Matching a target density within a set of crystals of space group C2/m

Which of 10 crystals of space group C2/m has a density of 3.66 g/cm³, within 0.10 g/cm³? We calculate the density with r2SCAN+D3(BJ) in the unnamed plane-wave code, one candidate at a time.

Known in advance: the mean atomic mass of each candidate. Here it is:

```
candidate    mean atomic mass (u)
Hg3Bi2S2Cl8                  91.2
Al2Te5                       98.9
MgZnH4O4                     15.8
Nb2PdSe2S4                   64.3
Bi2TeSe2                    140.7
Hf2Te3S                     128.6
Ga2SeS4                      49.5
InSbS                        89.5
Zr3Se2S4                     62.2
Pt2Sn3S10                    71.1
```

Among crystals of space group C2/m, earlier results link mean atomic mass and density: those with a higher mean atomic mass mostly have a higher density. This helps us pick. First candidate: Zr3Se2S4. Result: 4.35 g/cm³. Since the result is too high, we choose a crystal with a lower mean atomic mass. This is Ga2SeS4, at 49.5 u. Its result is 3.72 g/cm³. So this is the crystal we were looking for.